The question was which of 11 films with (11-20) faces came to an ionisation energy of 5.3 eV, within 0.1 eV. Candidates were calculated one after the other with PBEsol in GPAW 26.7.0.

Earlier calculations had given the band gap for every candidate. These values are listed below.

| candidate | crystal structure | film | band gap (eV) |
|---|---|---|---|
| SiSnC2(11-20) | R3m | 5.0 Å | 0.18 |
| SrCaF4(11-20) | R-3m | 7.9 Å | 5.73 |
| CdSnSb2(11-20) | P3m1 | 4.6 Å | 0.92 |
| Rb4PdPtC4(11-20) | P-3m1 | 8.0 Å | 0.79 |
| Tl3IBr2(11-20) | P-6m2 | 4.5 Å | 2.57 |
| HgS(11-20) | wurtzite | 4.2 Å | 1.50 |
| Zn2TeSe(11-20) | P3m1 | 4.1 Å | 2.74 |
| BaPbS2(11-20) | R-3m | 4.3 Å | 2.52 |
| ScBN2(11-20) | P3m1 | 4.6 Å | 1.39 |
| SrAl2Si2(11-20) | P-3m1 | 4.2 Å | 0.68 |
| GaAlAs2(11-20) | – | 8 Å, As at the surface | 0.99 |

Among films with (11-20) faces, a larger band gap had mostly gone with a higher ionisation energy in earlier results. The search was steered by this.

A first calculation on CdSnSb2(11-20) gave an ionisation energy of 5.0 eV. Below target, so the search went to ScBN2(11-20), whose band gap of 1.39 eV is larger. Result: 3.4 eV. The run on ScBN2(11-20) did not follow the rule of thumb and took the result away from the target. Other factors besides the band gap were at work. The search went on. Result too low. Moved to a larger band gap with Zn2TeSe(11-20) (2.74 eV): 5.8 eV. Fitting a straight line to the last two results pointed to a band gap of about 2.46 eV. Next was BaPbS2(11-20), with 2.52 eV, the nearest available. Result: 4.3 eV. Too low, so a crystal with a larger band gap was taken next: Tl3IBr2(11-20) (band gap 2.57 eV). It gave 5.3 eV. The value fell within the tolerance, so the search ended with this crystal.